Finding the strain along [001] under uniaxial stress that gives Si3Ge3N8 (Pm) a target minimum direct gap

For Si3Ge3N8 (Pm) we ask which strain along [001] under uniaxial stress gives a minimum direct gap of 3.824 eV within 0.003 eV. The answer comes from a series of r2SCAN calculations carried out in VASP. Before these calculations, the structures had been relaxed with PBEsol, which is not the method used for the values here. The available settings are -1, -0.5, 0, +0.5 and +1 %, and no others can be used for a run.

We begin with +0.5 %, which gives 3.775 eV.

The result falls short of the target. To see which way to go, we make a second run at +1 %, giving 3.747 eV.

A linear estimate from the last two runs puts the target near −0.37 %. We run at −0.5 %, the closest available setting, and get 3.816 eV.

The direction was right, the step too short. At −1 %, further on, the result is 3.829 eV.

Neither −1 % nor −0.5 % comes within the tolerance, although the target of 3.824 eV lies between their results. The closest is −1 %, with 3.829 eV. A straight line between the two results reaches 3.824 eV at about −0.81 %.